### Finding the biaxial strain in the (010) plane that gives HfTiSi2O8 (Pmmm) the wanted effective electron mass

I wanted to find the biaxial strain in the (010) plane at which HfTiSi2O8 (Pmmm) had an effective electron mass of 0.706 mₑ, to within 0.004 mₑ, and ran PBEsol calculations in VASP to find it. The calculations could only be run at -4.5, -3, -1.5 and 0 %.

I started at -1.5 %, which gave 0.757 mₑ.

This was too high. With only one result I could not tell which way to move, so the second run was at 0 %, giving 0.811 mₑ.

A straight line through the last two runs reached the target at about -2.9 %. The nearest available setting was -3 %, which gave 0.715 mₑ.

That moved in the right direction but fell short, so I went further, to -4.5 %, which gave 0.693 mₑ.

In the end there was no suitable setting. The target of 0.706 mₑ fell between the results of -4.5 % and -3 %, adjacent settings whose values both lay outside the tolerance. The nearer one was -3 %, with 0.715 mₑ, and a linear estimate placed the target near -3.6 %.